Maximum zone-centre phonon frequency without LO shift of Li2GaAu (F-43m) as a function of pressure

Calculations with PET-OMAD-S in UPET are used to find the pressure at which the maximum zone-centre phonon frequency without LO shift of Li2GaAu (F-43m) comes to 461.3 cm⁻¹, allowing a deviation of 4.0 cm⁻¹. The available settings are restricted to 0, 5, 10 and 15 GPa, and no intermediate values can be computed.

The initial run is made at 15 GPa. It gives 482.1 cm⁻¹. The search began at a setting at the edge of the range, where the value proved too high. This leaves settings on a single side, of which 5 GPa comes next. Its result is 432.6 cm⁻¹. According to a straight line through the last two points, the target lies at about 10.8 GPa. Of the available settings, 10 GPa is nearest. It yields 459.6 cm⁻¹. This result agrees with the target of 461.3 cm⁻¹ within the tolerance, and the search ends after three runs.